Finding the right share of In replaced by La for a chosen lattice parameter a in ScIn3O6 (R3)

The question here is which share of In replaced by La brings the lattice parameter a of ScIn3O6 (R3) to 5.6651 Å, within 0.0200 Å. We answer it with SevenNet-0 calculations in SevenNet 0.13.0. The possible settings are 0, 33.3, 66.7 and 100 %. Runs at other values are not an option.

The first run, at 0 %, gives 5.5276 Å. The opening run sat at one end of the range of settings, and its value was too low. With only one direction left to explore, we move to 66.7 %, which produces 5.8539 Å. Drawing a straight line through the last two results puts the target near 28 %. We take 33.3 %, the closest setting on offer, and get 5.6645 Å. With this result inside the tolerance, the search is complete after three runs.